We screen 15 crystals of three elements for an effective hole mass of 1.54 mₑ, within 0.02 mₑ, calculating one candidate after another with TASK in GPAW. The underlying structures come from a prior relaxation with r2SCAN. The minimum direct gap of each candidate is known from earlier calculations:

| candidate | structure | minimum direct gap (eV) |
|---|---|---|
| CsSnBr3 | cubic perovskite | 1.30 |
| GaBAs2 | P-4m2 | 1.33 |
| Sc2TeS2 | Immm | 1.94 |
| GaBSb2 | P-4m2 | 0.35 |
| TaRuP | half-Heusler | 2.50 |
| SrAl2As2 | P6_3/mmc | 2.11 |
| HfSiO4 | P2_1/c | 4.55 |
| TlBiSe2 | R-3m | 1.05 |
| AlSbAs2 | P3m1 | 0.57 |
| Sr3SiO | Pm-3m | 0.66 |
| Ca2ZnAs2 | I4/mmm | 2.10 |
| B3Sb2As | P3m1 | 1.29 |
| In2BN3 | P6_3mc | 1.07 |
| SrAl2P2 | P6_3/mmc | 2.34 |
| AlAuSe2 | I-42d | 1.31 |

In crystals of three elements, earlier results link a larger minimum direct gap mostly to a larger effective hole mass. This trend guides which candidate comes next. We start with AlSbAs2, which gives 0.26 mₑ. Since the value falls short of the target, HfSiO4 follows, with a larger minimum direct gap (4.55 eV) and a result of 1.54 mₑ. The result is within tolerance, and the search ends with this crystal after two runs.